Question: at which strain along [100] under uniaxial stress does the uniaxial stress of Se3Cl2 (P2_1/c) reach -0.269 GPa, within 0.060 GPa? Calculations with r2SCAN+D3(BJ) in VASP answer it. Only the following settings are available: -2.4, -1.2, +1.2 and +2.4 %.

Start at -2.4 %. Result: -0.653 GPa. Because more stretching needs more tensile stress and the current value is too low, the next setting to try is +1.2 %. This yields 0.261 GPa.

The last two runs define a straight line. It hits the target near -0.9 %. The run at -1.2 %, the nearest setting, gives -0.303 GPa. The tolerance is met. The search stops here.